Problem: which of 13 crystals of four elements has a minimum direct gap of 2.3 eV, within 0.1 eV? The minimum direct gap is calculated for one candidate at a time with r2SCAN in VASP 6.6.1.

The mean atomic mass of each candidate is already known and listed below.

```
candidate    structure  mean atomic mass (u)
NaLi2LaBi2       P-3m1                    99
LuZnCuAs2         P3m1                    91
ZnBeSn2As4         I-4                    76
ZrSnPb2O6         Amm2                    72
CaMg2AsP          P3m1                    39
CaTi2PbO6        I-42m                    44
Al3Ga2As3P2        R3m                    51
Ba2ScTaO6        Fm-3m                    60
K2AgSbF6         Fm-3m                    42
ZnHg3SeS3           Pm                   105
AlGa2As2N        I-4m2                    55
LaAl2SbO6        I-42m                    41
Cd4Hg2Se3S3       P3m1                    99
```

Since earlier results for crystals of four elements show that a higher mean atomic mass mostly comes with a smaller minimum direct gap, the mean atomic mass serves as a guide.

We begin with AlGa2As2N and obtain 0.4 eV. Too low, then. Next is LaAl2SbO6, whose mean atomic mass of 41 u is lower, and it yields 2.2 eV. With this crystal the search ends after two runs.